**Matching a required minimum direct gap within crystals that contain silicon**

We search 9 crystals that contain silicon for one with a minimum direct gap of 7.786 eV to within 0.200 eV, computing each candidate in turn with HSE06@PBE in GPAW 26.7.0. The crystal structures were relaxed beforehand with PBE. Each candidate's mean atomic mass, known in advance, is given in the table.

| candidate | structure | mean atomic mass (u) |
|---|---|---|
| ZrSiO4 | C2 | 31 |
| Cd2SiGeN4 | Pc | 48 |
| SiP2O7 | P6_3/m | 20 |
| GeSiC2 | P-4m2 | 31 |
| CaSiGe2S5 | Cm | 42 |
| CdSiO3 | R32 | 38 |
| Al2SiGeO7 | Cm | 24 |
| SiSeS | I2_12_12_1 | 46 |
| Si2Ge3PbN8 | Pm | 42 |

Prior data on crystals that contain silicon link a higher mean atomic mass with a smaller minimum direct gap in most cases. This relation directs the search. For Al2SiGeO7, the first candidate, the minimum direct gap comes out as 5.312 eV. Since the value lies below the target, we choose SiP2O7, a crystal with a lower mean atomic mass (20 u). It returns 7.883 eV. This crystal meets the target of 7.786 eV within the tolerance, so the search stops here.